### Reaching a target transverse strain in Ba3HfTi2O9 (Amm2) by adjusting the strain along [001] under uniaxial stress

We want to find the strain along [001] under uniaxial stress at which Ba3HfTi2O9 (Amm2) has a transverse strain of -0.36 %, give or take 0.04 %. To find it, we run r2SCAN calculations in VASP. The available settings are limited to -2.4, -1.2, +1.2 and +2.4 %.

We start at -2.4 % and get 0.44 %. Our current value is too high, and a crystal that is stretched in one direction usually shrinks across it. The search therefore moves to +1.2 %, which gives -0.20 %. A linear estimate from the last two runs points to about +2.1 %. The nearest setting we can use is +2.4 %, and it gives -0.38 %. This is close enough to the target, and no further runs are needed.